**Setting the lattice parameter a of PdPtTe2Se2 (Pm) through the pressure**

For PdPtTe2Se2 (Pm), the aim is to find the pressure at which the lattice parameter a becomes 5.12 Å, within 0.01 Å. This was done with PBE, using CP2K 2026.2. I should say that runs are possible at 0, 0.5, 1 and 1.5 GPa and at nothing in between.

At 0 GPa, the first calculation gave 5.16 Å. The value so far is too high. Since pressure usually shortens the lattice parameters, the next setting belongs on the side that corrects this, so I tried 1 GPa, which gives 5.09 Å. Drawing a straight line through the last two results puts the target at roughly 0.57 GPa. The closest setting I could use was 0.5 GPa, and it gave 5.12 Å. That meets the target within the tolerance, so there was no need to go further. In all, the search used three runs.